The aim here is to find the biaxial strain in its plane at which CoNiBr4 (single layer) has an ionisation energy of 6.13 eV, within 0.01 eV. The ionisation energy was calculated with PBE in GPAW 26.7.0. Only the settings 0, +0.75, +1.5 and +2.25 % are accessible in these calculations.

A first run at 0 % gives 6.06 eV. Because the first run was made at an extreme setting and its value came out too low, the search can move in one direction only. With +1.5 %, the result is 6.14 eV. With this, the target of 6.13 eV is met within the tolerance, and the search is finished after two runs.